**Screening crystals that contain selenium for a chosen value of the volume per atom**

Which of 9 crystals that contain selenium has a volume per atom of 26.553 Å³, to within 0.300 Å³? We calculate the volume per atom with rVV10 in the unnamed code, one candidate at a time. The mean atomic mass is already known for every candidate and is listed below.

```
candidate           mean atomic mass (u)
CdGeSe3 (R3m)                      84.39
GeSb2Se4 (R3m)                     90.29
Ti3VSe2S6 (P3m1)                   45.40
In5SbTe7Se2 (P3m1)                116.47
Sb2TeSe (P3m1)                    112.52
CdSn5Se6 (Pmm2)                    98.32
GeSnSb4Te4Se4 (Cm)                107.48
W2Mo2Te5Se2S (Cm)                 115.63
PbSe (I4/mmm)                     143.09
```

Earlier results for crystals that contain selenium show that those with a higher mean atomic mass mostly have a larger volume per atom. This guides the choice of the next candidate.

For the first candidate, CdSn5Se6, the calculation gives 27.936 Å³. The result lies above the target. We therefore move to GeSb2Se4, with a lower mean atomic mass of 90.29 u, and obtain 27.247 Å³. A linear estimate based on the last two results suggests a mean atomic mass of about 82.20 u. We therefore calculate CdGeSe3, whose mean atomic mass of 84.39 u is the nearest remaining, and find 23.730 Å³. There is no match, then. According to both the search rule and the results in hand, the crystal we want ought to have a mean atomic mass somewhere between 84.39 u and 90.29 u. None of the untried candidates lies between those values. Of everything computed, GeSb2Se4 came closest, at 27.247 Å³.